Finding the biaxial strain in the (0001) plane at which TaNbC2 (P-6m2) has a desired density

Using the unnamed code with LDA, we searched for the biaxial strain in the (0001) plane that brought the density of TaNbC2 (P-6m2) to 9.621 g/cm³, within a tolerance of 0.020 g/cm³. Only the settings -0.8, 0, +0.8 and +1.6 % were available for the calculations.

We started at 0 % and obtained 9.758 g/cm³.
It is known that stretching a crystal usually lowers its density. As the current value was too high, +1.6 % was tried next and yielded 9.499 g/cm³.
A linear estimate based on the last two runs gave about +0.85 %, and the next calculation was made at the nearest setting, +0.8 %. It gave 9.627 g/cm³.
This value fell within the tolerance, so the search was concluded after three runs.